Target: band gap of 0.40 eV (tolerance 0.10 eV). Candidates: 11 crystals that contain indium. Method: PBE, SIESTA, one candidate per run. Before the property calculations, each structure was relaxed with PBEsol. Each candidate is listed with its known mean atomic mass.

```
candidate,structure,mean atomic mass (u)
LuMgGa3In3,P-4m2,94.11
YSc2InN4,I-4m2,43.71
Al4GaIn3O12,R3,35.70
InBi,P4/nmm,161.90
LiLaGa5In,P4/mmm,76.16
Zn2In2CdO6,R3m,51.71
InBi3N4,I4/mmm,99.72
ScAl2InO6,R3,30.97
Y2Al2InN5,R3m,41.66
Al2Ga3InSb6,Cm,92.38
ScInSi2O7,C2,29.81
```

Among crystals that contain indium, a higher mean atomic mass has mostly gone with a smaller band gap in earlier results, and the search uses this.

LuMgGa3In3 is calculated first. Result: 0.00 eV.

The result falls short of the target. The next choice, LiLaGa5In, has a lower mean atomic mass of 76.16 u and gives 0.00 eV.

Too low. Next candidate with a lower mean atomic mass: YSc2InN4 (43.71 u), result 0.71 eV.

Fitting a straight line to the last two points gives a mean atomic mass of about 57.88 u. Zn2In2CdO6, at 51.71 u, is the nearest match left. It yields 0.33 eV.

This is the crystal being searched for, and the search ends.